## Which of the crystals that contain vanadium has the wanted formation energy

Which of these 9 crystals that contain vanadium reaches a formation energy of -1.2891 eV/atom within 0.0400 eV/atom? Running them in turn with r2SCAN in VASP. The table lists the mean nearest-neighbour distance for each candidate. These values come from earlier calculations.

```json
[
  {"candidate": "Ti2VWSe8", "structure": "Cmm2", "mean nearest-neighbour distance (Å)": 2.489},
  {"candidate": "V3Sb7", "structure": "Im-3m", "mean nearest-neighbour distance (Å)": 2.784},
  {"candidate": "TaV5N6", "structure": "P-62m", "mean nearest-neighbour distance (Å)": 2.056},
  {"candidate": "Ta5V3N8", "structure": "Fmm2", "mean nearest-neighbour distance (Å)": 2.154},
  {"candidate": "Rb2KVO8", "structure": "I-42m", "mean nearest-neighbour distance (Å)": 1.822},
  {"candidate": "Ta2Nb2VMoN6", "structure": "P-6", "mean nearest-neighbour distance (Å)": 2.058},
  {"candidate": "VCl2", "structure": "fluorite", "mean nearest-neighbour distance (Å)": 2.696},
  {"candidate": "Ti2VCN2", "structure": "I4mm", "mean nearest-neighbour distance (Å)": 2.075},
  {"candidate": "VMn3Al2B4", "structure": "Cm", "mean nearest-neighbour distance (Å)": 1.999}
]
```

Earlier results on crystals that contain vanadium: mean nearest-neighbour distance and formation energy mostly rise together. A larger mean nearest-neighbour distance usually means a higher formation energy. This guides which candidate to try.

Started with Ti2VWSe8. Got -0.7984 eV/atom. Too high. Next comes Ta5V3N8, whose mean nearest-neighbour distance is smaller at 2.154 Å. Its result is -1.3212 eV/atom. The crystal we looked for is found. The search ends.